## Matching a prescribed shear modulus within a set of crystals that contain cadmium

I want to find, among 11 crystals that contain cadmium, one with a shear modulus of 86 GPa, within 2 GPa. I compute the candidates one after another with MACE-MPA-0 in MACE 0.3.16.

From earlier calculations I already have the formation energy for every candidate:

```
candidate    structure  formation energy (eV/atom)
Ca2CdC3N6         C2/m                     -0.6667
Mg9Zn2CdO12       C2/m                     -2.4386
Mg2CdP2          P-4m2                     -0.3635
MgZn3Cd2O6          P1                     -1.6031
Be3CdTe2S2         R3m                     -0.5107
MgZn4CdO6         P3m1                     -1.6785
CdCu2SnO4         P312                     -1.1474
MgCd              Pmma                     -0.1041
Mg3Cd3Se5S        P31m                     -0.9594
CdSnO3          Pca2_1                     -1.4906
HfCdSi2O7           C2                     -2.8813
```

I guide the choice by a trend seen in earlier results for crystals that contain cadmium: those with a higher formation energy mostly have a lower shear modulus. For the first candidate, CdSnO3, the result is 55 GPa. Since the result falls short of the target, I choose Mg9Zn2CdO12, with a lower formation energy of -2.4386 eV/atom. It yields 86 GPa. This crystal is the one I was looking for, so the search ends here.